Using the unnamed code with r2SCAN, we search for the share of Pb replaced by Hf giving PbO2 (rutile) a band gap of 0.41 eV, within 0.20 eV. Runs can only be done at 0, 25, 50, 75 and 100 %.

First, at 0 %: 0.00 eV. Starting from an extreme setting left just one direction open once the first value proved too low. Next in line is 50 %, which yields 1.24 eV. The linear estimate from the last two runs is about 17 %. At 25 %, the nearest setting available, the result is 0.44 eV. Since this falls within the tolerance, no further run is needed.